Search over strain along [010] under uniaxial stress for a target uniaxial stress of MgCd2Se3 (Cmc2_1)

The target was a uniaxial stress of -0.44 GPa for MgCd2Se3 (Cmc2_1), with a tolerance of 0.04 GPa, and the setting to find was the strain along [010] under uniaxial stress. All runs used r2SCAN in the unnamed plane-wave code. I was limited to runs at -1, -0.5, +0.5 and +1 %, so no intermediate settings were tried.

I started at +0.5 %, which gave 0.22 GPa.

With the result too high, I used the fact that more stretching needs more tensile stress to pick the side of the next step. -1 % gave -0.43 GPa. This was within tolerance. The run at -1 % gave -0.43 GPa, close enough to -0.44 GPa, and the search took two runs.